Goal: find a crystal among 10 crystals that contain silicon with a minimum direct gap of 5.503 eV ± 0.200 eV. Each candidate gets its own PBE run in Quantum ESPRESSO. Earlier calculations give the mean nearest-neighbour distance of every candidate, listed below.

```
candidate,structure,mean nearest-neighbour distance (Å)
HfSiO4,P6_3mc,1.68
SiO2,Cc,1.62
ZrSiO4,C2,1.71
Si3N4,P31c,1.74
Si7Ge,I-42m,2.37
CrSi2,P6_222,2.47
Mg3SiO5,R3m,1.83
Na2MgSi2O6,R-3,1.78
SiPbC2,R3m,1.98
Hf3Si3N8,P-6,1.84
```

Past results on crystals that contain silicon point one way. A larger mean nearest-neighbour distance usually comes with a smaller minimum direct gap, and that helps decide what to try.

1. First candidate: Si3N4. Its minimum direct gap comes out at 4.745 eV.
2. Too low. Going to a smaller mean nearest-neighbour distance, I picked SiO2 (1.62 Å), which gives 5.567 eV.

That matches the target of 5.503 eV, and the search is done after two runs.